**Finding the strain along [111] under uniaxial stress that gives SrTiO3 (cubic perovskite) a chosen volume per atom**

The question: at which strain along [111] under uniaxial stress does the volume per atom of SrTiO3 (cubic perovskite) reach 11.67 Å³, within 0.01 Å³? Calculations with PET-OMAD-S in UPET answer it. Only the settings -1.6, -0.8, 0, +0.8 and +1.6 % are open to us.

The search starts at −0.8 %, which gives 11.72 Å³. So far the value is too high. We know that stretching a crystal usually gives it more volume. The search therefore moves to −1.6 %. The result is 11.67 Å³. The result is close enough to 11.67 Å³. The search is complete after two runs.